## Picking a crystal by its maximum zone-centre phonon frequency without LO shift from crystals that contain chlorine

Here we have 13 crystals that contain chlorine, and we look for one with a maximum zone-centre phonon frequency without LO shift of 492 cm⁻¹, within 20 cm⁻¹. The maximum zone-centre phonon frequency without LO shift is calculated for one candidate at a time with SevenNet-l3i5+D3(BJ) in SevenNet.

From earlier calculations we already know the volume per atom of each candidate. Here they are:

```
candidate,structure,volume per atom (Å³)
Se3Cl2,P2_1/c,24.8
Hf2PS2Cl,Pm,22.0
Mg2PCl,R3m,23.9
Be2InN2Cl,P-6m2,10.9
InBiPCl,R3m,27.1
Cs3CdCl5,I4/mcm,35.7
CuSbCl2F2,Pmn2_1,18.4
K2BrCl,R-3m,32.9
Cs2CaH2Cl2,P4/mmm,32.2
ZrHfCl4F4,P2,22.3
ScTaCl8,P2,26.6
Cd2AsCl,R3m,29.1
Rb3Cr2Cl9,P6_3/mmc,26.6
```

Earlier results for crystals that contain chlorine show that those with a larger volume per atom mostly have a lower maximum zone-centre phonon frequency without LO shift. We use this to guide our choice.

We start with Cs3CdCl5. Its maximum zone-centre phonon frequency without LO shift comes out as 267 cm⁻¹. We are below the target, which points to a smaller volume per atom. The next candidate is InBiPCl, with a volume per atom of 27.1 Å³, and it gives 241 cm⁻¹. The result for InBiPCl moved away from the target, against the rule of thumb. So the volume per atom does not decide everything here, and we carry on with the search. To bring the value up, we go to a crystal with a smaller volume per atom: CuSbCl2F2, at 18.4 Å³. This gives 483 cm⁻¹. We have found our crystal, so the search is finished.